The aim of this part of the work was to locate the shear strain between [100] and [001] for which the mean nearest-neighbour distance of BaTiO3 (Amm2) equals 2.0538 Å within a tolerance of 0.0008 Å. The calculations were carried out with PBEsol in the unnamed code. Since runs are possible only at 0, +1.12, +2.25 and +3.38 %, the answer is restricted to these values.

Starting at 0 %, we obtain 2.0657 Å. With the first run at the edge of the range giving too high a value, the search could continue in one direction only, and the run at +2.25 % then gave 2.0517 Å. The target therefore lies between the results at 0 % and +2.25 %, so the next calculation was made at +1.12 %, between the two. It gives 2.0539 Å. This value lies within the tolerance, so the search was complete after three runs. Interpolation between the existing runs indicates that exactly 2.0538 Å corresponds to a setting of about +1.17 %.